Computational search for a given density in crystals of space group Fd-3m

From a set of 8 crystals of space group Fd-3m, a crystal with a density of 5.66 g/cm³, within 0.10 g/cm³, is to be found by successive rev-vdW-DF2 calculations with VASP. The mean atomic mass of each candidate, known beforehand, is listed below.

| candidate | mean atomic mass (u) |
|---|---|
| As2O3 | 40 |
| MoO2 | 43 |
| CrS2 | 39 |
| SnSe2 | 92 |
| Sb2O3 | 58 |
| Bi2O3 | 93 |
| P2O3 | 22 |
| SnS2 | 61 |

The choice of candidates is guided by earlier results for crystals of space group Fd-3m, in which those with a higher mean atomic mass mostly show a higher density.

1. For Bi2O3, chosen as the starting candidate, the density is found to be 8.70 g/cm³.
2. The value exceeds the target, so a candidate with a lower mean atomic mass is chosen. For Sb2O3 (58 u), 5.66 g/cm³ is obtained.

Sb2O3 gives 5.66 g/cm³ and thus meets the target, so no further candidates are calculated after two runs.